This page tracks a search: what biaxial strain in the (0001) plane brings the density of MoS2 (P6_3/mmc) to 5.275 g/cm³, to within 0.020 g/cm³? The calculations use PBE+D3(BJ) in GPAW. The workflow accepts only -4.5, -3, -1.5 and 0 % as settings, so the answer has to come from this list.

Our first run uses 0 % and returns 5.134 g/cm³.

The current value is too low. Physics tells us that stretching a crystal usually lowers its density. On that basis we pick -1.5 % next and get 5.264 g/cm³. That is close enough to the target of 5.275 g/cm³, and the search ends.